Calculations with PBEsol in the unnamed code are made for one candidate after another, to find which of 9 crystals that contain zirconium has an effective hole mass of 1.0 mₑ within 0.1 mₑ. Values of band gap from prior calculations are available for all candidates:

| candidate | structure | band gap (eV) |
|---|---|---|
| BaZrAl2O6 | R32 | 3.092 |
| ZrAl2PbO6 | R32 | 2.123 |
| Zr4TiSn3O16 | Pmm2 | 1.875 |
| La2ZrPbO6 | R32 | 1.779 |
| Zr4Ti3SnO16 | Pmm2 | 1.945 |
| Sc2ZrPbO6 | R32 | 2.360 |
| Zr2TiSnO8 | Pmma | 1.931 |
| CaZrAl2O6 | R32 | 3.743 |
| Zr3HfO8 | R-3m | 3.367 |

Within crystals that contain zirconium, earlier data show that crystals with a larger band gap mostly have a smaller effective hole mass. This is used to direct the search. First, La2ZrPbO6 is calculated, giving 2.1 mₑ. As the value is above the target, BaZrAl2O6 is tried next, having a larger band gap (3.092 eV). It yields 1.0 mₑ. This lies within the tolerance of the target, and the crystal is the one looked for. The search ends after two runs.